Using PBEsol in VASP 6.6.1, candidates among 15 crystals of 5 elements are calculated one by one until one has a formation energy within 0.100 eV/atom of -2.446 eV/atom.

The volume per atom of each candidate is known from earlier calculations:

```
candidate       structure  volume per atom (Å³)
BaCaHfSnO6            I-4                  13.4
AlGa3Ag4Te4Se4         C2                  27.0
Na4Zn4Sb2AsP         I4mm                  21.5
ZrSi2GeN4O2            P1                  13.7
Cs2SnPbI5Br          Pmmm                  46.2
Cd2Ag2AsPO8          Amm2                  12.9
KCaHfNbO6           F-43m                  13.0
SrYTiB2O7              R3                  16.7
BaSrTiNbO6         P4/mmm                  12.8
Y3ScGaInN6             Cm                  12.7
AlGa2In5As2N6        Imm2                  16.4
Ba2CaTi4PbO12      I4/mmm                  12.2
SrZrVPbO6           F-43m                  12.6
KLaTiRuO6          P4/mmm                  11.9
AlGaIn2Bi2As2        Pmm2                  29.8
```

Since earlier results for crystals of 5 elements mostly pair a larger volume per atom with a higher formation energy, this trend directs the search. Candidate one, AlGa2In5As2N6, has a formation energy of -0.101 eV/atom. Above the target: a smaller volume per atom is needed, and KLaTiRuO6, at 11.9 Å³, gives -2.502 eV/atom. Match found. The search is complete after two runs.